The pressure is sought at which the lattice parameter a of WMoN2 (P3m1) reaches 2.8176 Å, within 0.0008 Å. This is answered by calculations with PBEsol in Quantum ESPRESSO 7.5. Runs are possible only at 0, 2, 4 and 6 GPa.

A first run at 0 GPa gives 2.8330 Å.

The present value is too high. The side to search is set by a known relation: pressure usually shortens the lattice parameters. Accordingly 4 GPa is used. It yields 2.8228 Å.

A straight line through the last two runs reaches the target at about 6.0 GPa. The nearest available setting is 6 GPa. It gives 2.8179 Å.

With this, the tolerance is met after three runs. No further runs are made.

For reference, the runs are tabulated below in the sequence in which they were performed.

```
pressure (GPa)	a (Å)
0	2.8330
4	2.8228
6	2.8179
```